I looked for a crystal among 9 bromine-doped crystals with a substitution energy of 8.241 eV within 0.060 eV, calculating one candidate at a time with PBE in VASP.

For each candidate, the distance to the site's neighbours is known from previous calculations:

| candidate | crystal structure | defect | mean distance to neighbours (Å) |
|---|---|---|---|
| Ca3TeC | Pm-3m | Br-doped, cell of 35 atoms | 3.624 |
| TiZnCl2O2 | – | Br-doped, sheet, cell of 24 atoms | 2.622 |
| Mn2AlB2 | Cmmm | Br-doped, cell of 25 atoms | 2.213 |
| Zn2CdSeS2 | Imm2 | Br-doped, cell of 30 atoms | 2.787 |
| CsCl | CsCl type | Br-doped, cell of 32 atoms | 3.701 |
| Mg4TeSe3 | R3m | Br-doped, −3% biaxial strain in the (0001) plane, cell of 32 atoms | 2.782 |
| ZnGeSeC | R3m | Br-doped, cell of 28 atoms | 2.602 |
| InTe | rock salt | Br-doped, cell of 32 atoms | 3.222 |
| CuBiSeO | P4/nmm | Br-doped, cell of 32 atoms | 3.266 |

Earlier results for bromine-doped crystals point to a rule that holds for most of them: a larger distance to the site's neighbours goes with a lower substitution energy. The candidates were picked on that basis.

I started with Br-doped Ca3TeC. Its substitution energy comes out as 0.847 eV. Since the value is too low, the next choice is Br-doped Mn2AlB2, whose distance to the site's neighbours is smaller at 2.213 Å. The result is 8.242 eV. This is the crystal I was looking for, so the search ends here.